For YN (rock salt), we look for the share of Y replaced by Ti that brings the volume per atom to 10.594 Å³, allowing a tolerance of 0.200 Å³. Each run is a PBEsol calculation in VASP. Keep in mind that runs are possible at 0, 25, 50, 75 and 100 % and at no other settings.

A first run at 50 % gives a value of 11.825 Å³. The value is above the target. With only one run we cannot yet tell the direction, so we try 25 % next, which gives 13.055 Å³. By a linear estimate through the last two runs, the target lies near 75 %. The run at 75 %, the nearest available setting, gives 10.567 Å³. Since this falls within the tolerance, the search ends after three runs.